The aim is to find which of 8 crystals of space group P4/nmm that contain arsenic has a lattice parameter a of 3.89 Å, within 0.03 Å. The lattice parameter a is calculated with WC in SIESTA, one candidate at a time.

Each candidate's mean atomic mass is already available, as listed below.

| candidate | mean atomic mass (u) |
|---|---|
| NaMgAs | 40.7 |
| LaZn2AlAs | 74.3 |
| LaZn2SnAs | 92.7 |
| LaZn2GaAs | 82.9 |
| NaFeAs | 51.3 |
| LiBeAs | 30.3 |
| LaFeAsO | 71.4 |
| LaZn2InAs | 91.9 |

For crystals of space group P4/nmm that contain arsenic, earlier results show mean atomic masses and lattice parameters a rising together in most cases, and the choice of candidates follows this. The lattice parameter a of LaZn2InAs, the first candidate, comes out as 4.64 Å. To lower the result, NaFeAs is chosen for its lower mean atomic mass of 51.3 u. It gives 3.88 Å. With the target of 3.89 Å met within tolerance, this crystal ends the search. In total, two runs were made.